## Tuning the density of LiCl (rock salt) by share of Cl replaced by I

At which share of Cl replaced by I does the density of LiCl (rock salt) come to 2.5 g/cm³, within 0.1 g/cm³? Calculations with r2SCAN in VASP are used to answer this. Results can be obtained for 0, 12.5, 50, 87.5 and 100 %, and for no setting in between or beyond.

Starting at 50 %, the result is 3.3 g/cm³. The result lies above the target. With only one run the trend is unknown, so 87.5 % is tried next and gives 3.9 g/cm³.

A straight line through the last two runs reaches the target at about 0 %. The nearest available setting is 0 %, which gives 2.1 g/cm³. The linear estimate from the last two runs is about 19 %. The closest setting that can be run is 12.5 %, and it gives 2.5 g/cm³. This run is within the tolerance. No further settings are tried.

Runs described in this section are collected below in the order they were carried out.

| share replaced (%) | density (g/cm³) |
|---|---|
| 50 | 3.3 |
| 87.5 | 3.9 |
| 0 | 2.1 |
| 12.5 | 2.5 |